Which of the crystals of space group Cm that contain nitrogen has the wanted band gap

The task is to pick from 8 crystals of space group Cm that contain nitrogen the one whose band gap is 1.7 eV, to within 0.1 eV. Each candidate in turn is calculated with revTPSS, using VASP 6.6.1.

We already know the mean nearest-neighbour distances from earlier calculations. They are:

<table>
<tr><th>candidate</th><th>mean nearest-neighbour distance (Å)</th></tr>
<tr><td>Ta2NbN3</td><td>2.22</td></tr>
<tr><td>Al2In3BN6</td><td>1.85</td></tr>
<tr><td>Y2AlIn3N6</td><td>2.21</td></tr>
<tr><td>Y2AlGa3N6</td><td>1.98</td></tr>
<tr><td>Al5InN6</td><td>1.91</td></tr>
<tr><td>Al2Ga3BN6</td><td>1.80</td></tr>
<tr><td>Y2Sc3AlN6</td><td>2.18</td></tr>
<tr><td>ScGaIn2N4</td><td>2.05</td></tr>
</table>

For crystals of space group Cm that contain nitrogen, earlier results show that a larger mean nearest-neighbour distance mostly goes with a smaller band gap. This guides the choice.

1. We start with Al2Ga3BN6, which gives 2.8 eV.
2. The result exceeds the target, so a larger mean nearest-neighbour distance is needed. Y2AlGa3N6 has 1.98 Å and gives 1.6 eV.

This crystal fits. No further candidate is needed.